Finding the pressure that gives ZnS (zinc blende) a target minimum direct gap

At which pressure does the minimum direct gap of ZnS (zinc blende) reach 3.635 eV, within 0.020 eV? I answer this with G0W0@PBEsol calculations in VASP. Before these calculations, the structures were relaxed with PBEsol. I can give results for 0, 2.5, 5, 7.5 and 10 GPa only, since these are the settings at which runs are possible.

The run at 0 GPa comes first and gives 3.359 eV.

The first run uses the setting at one end of the range and gives a value that is too low. Only settings on one side remain, so 5 GPa comes next. It gives 3.626 eV.

With this, the search is done. The result is within the tolerance, and it took two runs.